Tuning the density of NbCoGe (half-Heusler) by share of Ge replaced by Si

Problem: find the share of Ge replaced by Si at which the density of NbCoGe (half-Heusler) reaches 7.806 g/cm³ within 0.070 g/cm³. The density is calculated with OFR2 in VASP 6.6.1. Calculations are available only at the following settings: 0, 25, 50, 75 and 100 %.

A first calculation at 50 % returns 7.598 g/cm³.

The value falls short of the target, and the direction of the dependence is not yet known. A second run at 100 % gives 6.882 g/cm³.

From the last two runs a linear estimate gives about 35 %, so the next run is at 25 %, the nearest setting to it. It returns 7.944 g/cm³.

Settings 25 % and 50 % are adjacent, and the target 7.806 g/cm³ falls between their results. Neither lies within the tolerance. Closest setting: 25 %, with 7.944 g/cm³. Estimated setting for the target, by linear interpolation: about 35 %.